**Finding the pressure that gives Cd2Sn2TeS3 (Pmmm) a chosen lattice parameter c**

For Cd2Sn2TeS3 (Pmmm), we look for the pressure at which the lattice parameter c comes to 8.0414 Å, within 0.0080 Å. Each run is a calculation with PBE in VASP. Calculations are available only at the following settings: 0, 1, 2, 3 and 4 GPa.

At 0 GPa, the first calculation gives 8.1695 Å. The value so far is too high. Since pressure usually shortens the lattice parameters, the next setting should lie on the side this indicates, so we try 1 GPa. It gives 8.1249 Å. A straight line through the last two runs reaches the target at about 2.9 GPa. The nearest available setting is 3 GPa, which gives 8.0443 Å. This is within the tolerance of the target, so the search ends here.